We want to find, among 10 crystals that contain arsenic, one with an effective electron mass of 0.13 mₑ give or take 0.02 mₑ. Each candidate is calculated in turn using VASP 6.6.1 with PBE.

For reference, the candidates and their band gaps from earlier calculations are:

```
candidate	band gap (eV)
AlBAs2 (R3m)	0.442
Mg4Cu4AsP3 (P-43m)	0.520
AlAsO3 (R3m)	3.799
ZnGeAsP (I2_12_12_1)	0.552
Ga5SbAsP3 (P1)	0.799
Al2GaAs2P (I-4m2)	1.304
Al4BiSb2As (I-42m)	0.644
LaAsS3 (P2_1/m)	1.357
Si2Sb3AsO14 (P3)	1.773
GaAl3As4 (Pm)	1.049
```

Among crystals that contain arsenic, a larger band gap has mostly gone with a larger effective electron mass in earlier results, and the search uses this to choose candidates. For Mg4Cu4AsP3, the first candidate, we get 0.08 mₑ. Since we fell short, the next choice is Ga5SbAsP3, with a larger band gap of 0.799 eV. Its result is 0.05 mₑ. The result for Ga5SbAsP3 moved away from the target, against the rule of thumb, so band gap is clearly not the only thing that matters. We need to go up, so we try GaAl3As4, whose band gap of 1.049 eV is larger. The calculation gives 0.10 mₑ. The last two results, joined by a straight line, point to a band gap near 1.199 eV. Running Al2GaAs2P, whose band gap of 1.304 eV is the nearest among those left, gives 0.12 mₑ. Since the value is within the tolerance, this is the crystal the search was meant to find.